### Searching crystals that contain cobalt for a target density of states near the Fermi level

In this example we had 12 crystals that contain cobalt and wanted to find one with a density of states near the Fermi level of 0.468 states/eV per atom, within 0.030 states/eV per atom. We calculated the density of states near the Fermi level with PBE in SIESTA 5.4.2, one candidate at a time. The following table shows the mean nearest-neighbour distance for each candidate, taken from earlier calculations.

| candidate | mean nearest-neighbour distance (Å) |
|---|---|
| Co3W (Cu3Au type) | 2.5423 |
| MnTl2CoCl6 (P-3m1) | 2.6592 |
| TaCo (CsCl type) | 2.6690 |
| CoPt (P4/mmm) | 2.6666 |
| CoCu2 (I4/mmm) | 2.4937 |
| CoNiIrSi6 (I4mm) | 2.3623 |
| CoPdRuSi6 (I4mm) | 2.3946 |
| Co2NiPt3 (P-3m1) | 2.5913 |
| Fe2Co3Ni3 (P-4m2) | 2.4836 |
| ZrCo2Si6 (I4/mmm) | 2.3830 |
| FeCoNiPt (P2/m) | 2.5834 |
| YCoCu (Imma) | 2.6899 |

Among crystals that contain cobalt, a larger mean nearest-neighbour distance had mostly gone together with a higher density of states near the Fermi level in earlier results. This pattern helped us decide which candidate to try.

The first candidate was TaCo, and its density of states near the Fermi level came out as 0.738 states/eV per atom. The last value was too high, so we looked for a smaller mean nearest-neighbour distance. With 2.5834 Å, FeCoNiPt fit, and it gave 0.866 states/eV per atom. With FeCoNiPt the value went the wrong way, even though the rule of thumb said otherwise. The mean nearest-neighbour distance was clearly not the only factor. We kept searching. Since the value was too high, the next candidate needed a smaller mean nearest-neighbour distance. We took Fe2Co3Ni3 (2.4836 Å), which gave 0.773 states/eV per atom. The result was above the target. We therefore picked ZrCo2Si6, with a smaller mean nearest-neighbour distance of 2.3830 Å, and got 0.462 states/eV per atom. This was the crystal we had been looking for, so the search stopped here.